At which pressure does the lattice parameter c of Na2AlBC2 (P-6m2) come to 8.375 Å, within 0.020 Å? We answer this with PBEsol calculations in GPAW 26.7.0. Runs are available at 0, 2, 4 and 6 GPa and at no other setting.

The first run, at 0 GPa, gives 8.645 Å. It is known that pressure usually shortens the lattice parameters. As the present result is too high, the search continues with 2 GPa and finds 8.505 Å. Drawing a straight line through the last two results places the target near 3.9 GPa. We take 4 GPa, the nearest setting we can use, and obtain 8.375 Å. With this the search reaches 8.375 Å within the tolerance and stops.